Finding a target mean nearest-neighbour distance in crystals of space group Cm

This search covers 15 crystals of space group Cm. The target is a mean nearest-neighbour distance of 2.10 Å, within 0.03 Å, and each candidate gets its own SevenNet-l3i5 run in SevenNet 0.13.0.

The table lists the known mean atomic mass of every candidate.

```
candidate      mean atomic mass (u)
SiGe2Sn                       73.01
ZrCu                          77.39
Hf2SiGe3N8                    51.07
WMo3N2                        83.28
GaIn5SbAs4P                   91.35
ScZn2Al3O8                    27.48
Al2GaInO6                     33.45
Cd4Te3Se                     113.93
Al2Ga2InSb4As                 87.02
TaBi2PO8                      63.16
Cd2FeAgTe4                   112.37
Si3C                          24.07
Ge7C                          65.05
CaZn3O4                       37.53
NiAgAuPd                     117.49
```

Earlier results for crystals of space group Cm show that a higher mean atomic mass mostly goes with a larger mean nearest-neighbour distance. This guides the choice. First candidate: Hf2SiGe3N8, with 1.96 Å. Too low. Next is TaBi2PO8, whose mean atomic mass is higher, at 63.16 u. The result is 1.89 Å. TaBi2PO8 goes the wrong way, against the rule of thumb. The mean atomic mass alone does not decide the result. Since the result is too low, the next candidate has a higher mean atomic mass: WMo3N2, at 83.28 u, giving 2.09 Å. The result meets the target of 2.10 Å, so this is our crystal.